Task: find which of 12 crystals that contain sulfur had a transverse speed of sound of 1.91 km/s, within 0.08 km/s. The transverse speed of sound was calculated with LDA in SIESTA, one candidate at a time.

The volume per atom of each candidate was already known from earlier calculations:

| candidate | structure | volume per atom (Å³) |
|---|---|---|
| Mg2SeS | Cm | 24.051 |
| BaAg2S2 | P-3m1 | 22.178 |
| BaLi2S2 | P-3m1 | 21.609 |
| AlGaS3 | R32 | 17.343 |
| Li3TaS4 | P-43m | 25.873 |
| Ge2SeS | P4/mmm | 20.546 |
| SnS | NiAs type | 23.448 |
| ZnHgS2 | P6_3mc | 21.947 |
| HgS | wurtzite | 24.230 |
| GeS | rock salt | 19.035 |
| AgGaS2 | I-42d | 20.646 |
| Cd3TeS2 | P3m1 | 26.368 |

The next candidate was chosen using earlier results for crystals that contain sulfur, in which a larger volume per atom mostly came with a lower transverse speed of sound. The first crystal calculated was BaLi2S2, with a result of 2.94 km/s. Above target, so the search went to Li3TaS4, whose volume per atom of 25.873 Å³ is larger. Result: 1.54 km/s. A linear estimate gave a volume per atom of about 24.746 Å³ for the target. Among the remaining crystals, HgS (24.230 Å³) came nearest. It gave 1.46 km/s. The result for HgS moved away from the target, against the rule of thumb, so the volume per atom was not all that counted. The search went on. Since the value was too low, the next candidate needed a smaller volume per atom. ZnHgS2, at 21.947 Å³, was run and gave 1.86 km/s. That matched the target of 1.91 km/s within the tolerance, and the search among crystals stopped here.